## Finding the pressure that gives AlBAsN (R3m) a chosen mean nearest-neighbour distance

For AlBAsN (R3m), the mean nearest-neighbour distance should reach 1.7848 Å, within 0.0008 Å. The task is to find the pressure at which this happens. Each run is a PBEsol calculation in GPAW 26.7.0. Runs are possible only at the following settings: 0, 2, 4 and 6 GPa.

The first calculation is at 0 GPa. The result is 1.7909 Å. So far the result is too high. Since pressure usually brings the atoms closer together, the next setting should be 2 GPa. The run with 2 GPa gives 1.7850 Å. This is within the tolerance. The search is complete.